Tuning the minimum direct gap of ZrAl2O5 (Cmcm) by biaxial strain in the (001) plane

To find the biaxial strain in the (001) plane giving ZrAl2O5 (Cmcm) a minimum direct gap of 4.66 eV (tolerance 0.01 eV), a series of PBEsol calculations was run in the unnamed plane-wave code. Only the settings 0, +1, +2 and +3 % can be run.

The search starts at 0 %, with a result of 4.94 eV. The first run used a setting at one end of the range, and its result was too high. Only settings on one side of it remain, so +1 % is run next. It gives 4.88 eV. The change was in the right direction but too small. A run further on, at +2 %, yields 4.77 eV. A straight line through the last two points meets the target at about +3.0 %, so the next run is at +3 %, the nearest available setting. It gives 4.67 eV. The target is reached at +3 % (4.67 eV), after four runs.